Determination of the biaxial strain in the (0001) plane at which ScInN2 (R-3m) attains a specified maximum zone-centre phonon frequency without LO shift

At which biaxial strain in the (0001) plane does the maximum zone-centre phonon frequency without LO shift of ScInN2 (R-3m) come to 595.2 cm⁻¹, to within 3.0 cm⁻¹? This is answered here by PBEsol calculations using GPAW. The available settings are restricted to -2.4, -1.2, 0, +1.2 and +2.4 %.

The first run, at 0 %, gives 579.0 cm⁻¹.

As the result is too low and a single run does not indicate the direction, a second calculation is performed at −1.2 %, yielding 593.5 cm⁻¹. Agreement with the target within the tolerance is reached, and the search is closed, two runs having been made.